Dependence of the band gap of Se (P3_221) on biaxial strain in the (0001) plane

For Se (P3_221), we seek the biaxial strain in the (0001) plane giving a band gap of 0.30 eV, with a tolerance of 0.01 eV, from PBE+D3(BJ) calculations carried out in Quantum ESPRESSO. Calculations are available only at -1.6, -0.8, 0, +0.8 and +1.6 %.

The calculation at 0 %, the starting point, gives 0.45 eV. Since the result exceeds the target and the direction of change is not yet known, a second run follows at -0.8 %, yielding 0.38 eV. From the last two runs, a linear estimate puts the target at about -1.71 %. The closest available setting is -1.6 %, which gives 0.30 eV. With this, the search for 0.30 eV is complete after three runs.

The table below lists every run described above, in chronological order.

```
strain (%)  band gap (eV)
0                    0.45
-0.8                 0.38
-1.6                 0.30
```